Among 10 crystals that contain calcium, one with a formation energy of −2.5139 eV/atom, within 0.1000 eV/atom, is sought. Candidates are calculated one at a time with PBEsol in VASP.

From earlier calculations, the volume per atom of every candidate is already known.

```
candidate    structure  volume per atom (Å³)
Ca2ZrHfO6         I4/m                12.879
CaSiBN          P4/nmm                12.514
Ca3CS            Pm-3m                22.801
Ca2GaPb           Amm2                28.298
Ca2ZrPtO6         C2/m                11.911
Ca2Mg4Bi3Sb       P3m1                29.062
CaCuPt4           Cmmm                17.104
Ca2TiMn2O8        C2/m                11.651
Ca2HfGeO6        Fm-3m                11.782
CaHfNi10        P6/mmm                12.593
```

For crystals that contain calcium, earlier results show that the formation energy is mostly higher when the volume per atom is larger, so the next candidate is chosen with that in mind.

First up is CaCuPt4, with a result of −0.4532 eV/atom. Too high, so the search moves to a smaller volume per atom. Ca2TiMn2O8, at 11.651 Å³, gives −2.5940 eV/atom. This crystal is the one that was looked for, so the search ends here.